The task is to pick, from 13 films that contain scandium, a crystal whose ionisation energy is 4.22 eV, give or take 0.20 eV. Each candidate is calculated in turn with r2SCAN+D3(BJ), using the unnamed code.

The following table gives one value per candidate: its band gap, as found in earlier calculations.

| candidate | crystal structure | film | band gap (eV) |
|---|---|---|---|
| Sc4AlGaN6(010) | C2/m | 13.8 Å | 0.9 |
| LaScO3(100) | Pnma | 8.6 Å | 4.1 |
| ScGaCu2O4(11-20) | P-3m1 | 7.7 Å | 1.2 |
| Sc4Se2SO3(100) | C2 | 4.4 Å | 2.1 |
| ScInN2(11-20) | R-3m | 8.2 Å | 0.3 |
| ScZrTaO6(100) | P4_2nm | 4.8 Å | 4.4 |
| ScN(001) | rock salt | 4.5 Å | 0.9 |
| ScInCdO4(11-20) | R3m | 8.5 Å | 2.0 |
| ScAlO3(11-20) | R3c | 5.1 Å | 4.2 |
| ScGa2N3(110) | – | 10 Å, Sc at the surface | 1.5 |
| CuScO2(11-20) | P6_3/mmc | 8.1 Å | 2.5 |
| Y2ScAlO6(11-20) | P-6m2 | 3.5 Å | 4.1 |
| ScTaO4(010) | P2/c | 11.3 Å | 4.5 |

Among films that contain scandium, a larger band gap mostly goes together with a higher ionisation energy, as earlier results show. This gives us a useful hint for choosing the next candidate.

First we take ScN(001), for which the ionisation energy is 3.44 eV.

Since the value is too low, a crystal with a larger band gap is chosen next. This is ScGa2N3(110), with 1.5 eV, and it gives 3.26 eV.

With ScGa2N3(110), the value went the wrong way, even though the rule of thumb suggested otherwise. This shows that the band gap alone does not decide the result. The search goes on. Since the value is too low, a crystal with a larger band gap is chosen next. This is CuScO2(11-20), with 2.5 eV, and it gives 4.17 eV.

This falls within the tolerance, so the search is complete after three runs, and this crystal is our answer.